### Finding the biaxial strain in the (001) plane at which Pd2As (Cmc2_1) reaches a target strain normal to the plane

This search targets a strain normal to the plane of −2.6 % (within 0.2 %) for Pd2As (Cmc2_1) by varying the biaxial strain in the (001) plane. All runs use SevenNet-0 in SevenNet 0.13.0. Calculations were feasible at -1.5, -0.75, +0.75 and +1.5 % and at no other setting.

My first run, at +0.75 %, gives −2.1 %. At this point my result was too high. It is known that a crystal that is stretched in a plane usually gets thinner across it, so the next setting I chose was +1.5 %, and it yielded −2.9 %. Neither +0.75 % nor +1.5 % reaches −2.6 % within the tolerance, although these neighbouring settings enclose it. I therefore report +1.5 %, whose result of −2.9 % is the closest. From a linear interpolation between the two results, the target would be met at about +1.22 %.